### Selecting a crystal with a set volume per atom from crystals that contain calcium

Goal: a volume per atom of 16.810 Å³, within 0.300 Å³, among 9 crystals that contain calcium. One candidate per run, calculated with r2SCAN in VASP. Each candidate is listed with its known mean atomic mass:

| candidate | mean atomic mass (u) |
|---|---|
| Ca4PdO6 (R-3c) | 32.98 |
| SrCaNi8Sn4 (I422) | 76.58 |
| Ca2TiSnO6 (Pmm2) | 34.27 |
| Ca3WO6 (Fm-3m) | 40.01 |
| Ca2MgAsN (P4/mmm) | 38.68 |
| Ca2ZnO3 (P-6m2) | 32.26 |
| Ca2AuBi (Heusler) | 121.53 |
| CaMnO2 (Pmmn) | 31.75 |
| CaZn3O4 (I-42m) | 37.53 |

Earlier results for crystals that contain calcium indicate that those with a higher mean atomic mass mostly have a larger volume per atom, and the search uses this.

Run 1: Ca2AuBi, giving 27.254 Å³. Since the value is too high, the next candidate is Ca3WO6, whose mean atomic mass is lower (40.01 u). Result: 13.775 Å³. Since the value is too low, the next candidate is SrCaNi8Sn4, whose mean atomic mass is higher (76.58 u). Result: 16.630 Å³. SrCaNi8Sn4 gives 16.630 Å³, which meets the target of 16.810 Å³. The search took three runs.